The aim is to identify, among 13 crystals that contain bismuth, a crystal whose effective electron mass is 0.22 mₑ within 0.01 mₑ. Calculations with r2SCAN in VASP are performed on one candidate at a time. The atomic positions and cell shapes were taken from earlier relaxations carried out with PBE+D3(BJ).

The table below lists the band gap of every candidate, taken from earlier calculations.

| candidate | band gap (eV) |
|---|---|
| Bi2Sb2Te3S3 (Cm) | 0.4 |
| CuBiSCl2 (Cmcm) | 0.9 |
| BiSbS3 (P2_1/m) | 0.7 |
| Bi3SbS6 (R3m) | 0.7 |
| BiSbTe3 (P2/m) | 0.3 |
| BiAsF10 (P4/m) | 2.7 |
| BiTeF (P6_3mc) | 1.2 |
| Bi2Sb2Se3S3 (Cm) | 0.7 |
| BiSeS (C2/m) | 0.9 |
| HgBiO2 (C2/m) | 1.4 |
| Bi2Sb2TeSe2S3 (Cm) | 0.6 |
| BiSb3Te2Se4 (Pm) | 0.4 |
| Bi2Sb2Te2SeS3 (Cm) | 0.5 |

Prior results for crystals that contain bismuth suggest that the effective electron mass is mostly larger where the band gap is larger, and the search makes use of this relation.

1. The first candidate is Bi2Sb2Te2SeS3, and its effective electron mass comes out at 0.17 mₑ.
2. This result is too low, so a crystal with a larger band gap is taken next: Bi2Sb2TeSe2S3, whose band gap is 0.6 eV. It gives 0.18 mₑ.
3. The value lies below the target. The next candidate is therefore BiSbS3, with a larger band gap of 0.7 eV, and its calculation yields 0.22 mₑ.

The result matches the target of 0.22 mₑ, so this crystal is the one sought, found after three runs.